**Search over biaxial strain in the (100) plane for a chosen density of Ba3Ti2SnO9 (P4/mmm)**

This entry records a search over biaxial strain in the (100) plane for Ba3Ti2SnO9 (P4/mmm). The target is a density of 6.050 g/cm³, within 0.010 g/cm³, and each run is a SevenNet-l3i5 calculation in SevenNet. The available runs cover 0, +0.8, +1.6 and +2.4 % and nothing in between.

My first calculation is at 0 %. It gives 6.252 g/cm³. With the value too high, I used what is known from physics: stretching a crystal usually lowers its density. That pointed me to +1.6 %, and the run gave 6.122 g/cm³. A linear estimate gives about +2.49 %. The nearest available setting is +2.4 %, and there the value is 6.057 g/cm³. That is within the tolerance, so I ended the search here after three runs.

I list the runs below in the same order as I carried them out.

```
strain (%)  density (g/cm³)
0                     6.252
1.6                   6.122
2.4                   6.057
```